# How the pressure can be chosen to give Zn2AsI (P-6m2) a set lattice parameter c

Our aim is to find the pressure at which Zn2AsI (P-6m2) has a lattice parameter c of 6.7596 Å, within 0.0040 Å. To this end we carry out a series of PET-MAD-S 1.6 calculations in UPET. We should keep in mind that runs are possible only at 0, 0.5, 1 and 2 GPa.

The first run, at 0 GPa, gives 6.7914 Å. We know that pressure usually shortens the lattice parameters. With the current value too high, this points us toward 1 GPa, and the run there gives 6.7457 Å. A straight line through the last two runs reaches the target at about 0.70 GPa. The nearest available setting is 0.5 GPa, which gives 6.7681 Å. The neighbouring settings 0.5 GPa and 1 GPa give results on either side of the target of 6.7596 Å, yet neither falls within the tolerance. The closer of the two is 0.5 GPa, with 6.7681 Å, and a straight line between the two results would reach the target at about 0.69 GPa.